Target substitution energy among indium-doped crystals

The search covers 12 indium-doped crystals and looks for a substitution energy of 0.8 eV within 0.2 eV. Each candidate is calculated in turn with r2SCAN in the unnamed code.

The following distances to the site's neighbours come from earlier calculations on the candidates.

\begin{tabular}{lrrr}
\hline
candidate & crystal structure & defect & mean distance to neighbours (Å) \\
\hline
GaAs & wurtzite & In-doped, cell of 36 atoms & 2.5959 \\
SrAl2GaSi & P-3m1 & In-doped, cell of 40 atoms & 2.7771 \\
MnAlGe & P4/nmm & In-doped, cell of 24 atoms & 2.7207 \\
CoSi & CsCl type & In-doped, cell of 32 atoms & 2.6094 \\
GeO2 & Pbcn & In-doped, cell of 24 atoms & 2.0981 \\
MgGeP2 & I-42d & In-doped, cell of 40 atoms & 2.5272 \\
ScTaPb2O6 & Amm2 & In-doped, cell of 30 atoms & 2.2279 \\
Si2N2O & Cmc2\_1 & In-doped, cell of 40 atoms & 2.0434 \\
CaTiGeO5 & C2/c & In-doped, cell of 32 atoms & 2.1286 \\
Sr3V2O8 & R-3m & In-doped, cell of 26 atoms & 2.7046 \\
GaAgTe2 & I-42d & In-doped, cell of 32 atoms & 2.8015 \\
AlRu & CsCl type & In-doped, cell of 32 atoms & 2.7529 \\
\hline
\end{tabular}

Earlier results for indium-doped crystals indicate that those with a larger distance to the site's neighbours mostly have a lower substitution energy, and the search uses this. First, In-doped CoSi is calculated. Its substitution energy is 6.5 eV. To lower the result, In-doped SrAl2GaSi is tried, with a larger distance to the site's neighbours of 2.7771 Å. It gives 0.4 eV. From a straight line through the last two runs, the target lies near a distance to the site's neighbours of 2.7661 Å. In-doped AlRu (2.7529 Å) is nearest among the rest and gives 0.9 eV. This is the crystal being looked for. The search ends after three runs.